The task was to find the share of Br replaced by H that brought the density of KBr (rock salt) to 2.09 g/cm³, within 0.07 g/cm³. Each run was a PET-OMAD-S calculation done in UPET. We restricted ourselves to 0, 25, 50, 75 and 100 %, because no calculations could be carried out at any other setting.

The first run, at 25 %, gave 2.47 g/cm³.

We were above the target and did not yet know the direction, so we tested 0 %. The result was 2.81 g/cm³.

A straight line through the last two runs reached the target at about 53 %. The nearest setting available was 50 %, which gave 2.12 g/cm³.

That was close enough, and the search ended here.